Search among crystals that contain scandium for a target band gap

Calculations with vdW-DF2 in SIESTA are run on 14 crystals that contain scandium, one after the other, until one has a band gap of 1.92 eV within 0.09 eV. Structures were taken from an earlier relaxation with PBE. For each candidate, the mean atomic mass is known in advance. The values are:

| candidate | structure | mean atomic mass (u) |
|---|---|---|
| Sc2In | P6_3/mmc | 68.2 |
| Sc3Al3In2N8 | Cm | 34.8 |
| ScGaIn2O6 | R3 | 44.0 |
| ScZn3Ag4 | Im-3m | 84.1 |
| ScNbO4 | P-4m2 | 33.6 |
| ScInN2 | C2/m | 46.9 |
| Sc5GaN6 | C2/m | 31.5 |
| Lu3ScAg4 | Im-3m | 125.2 |
| ScCd3Ag4 | Im-3m | 101.7 |
| LaSc2BiO6 | P-3m1 | 53.4 |
| Sc2Al3BN6 | P3m1 | 22.1 |
| Sc8P3I3 | C2/m | 59.5 |
| YScIn | P3m1 | 82.9 |
| ScAlIn2N4 | Cm | 44.7 |

For crystals that contain scandium, a higher mean atomic mass mostly goes with a smaller band gap. The choice of candidate follows this.

The first candidate is Sc2In. Its band gap comes out at 0.00 eV. Too low. Next is Sc2Al3BN6, whose mean atomic mass is lower at 22.1 u. The result is 2.52 eV. Drawing a straight line through the last two results gives a mean atomic mass near 33.1 u. Next is ScNbO4, with 33.6 u. It gives 1.86 eV. That is within the tolerance, so this crystal is the one sought. The search took three runs.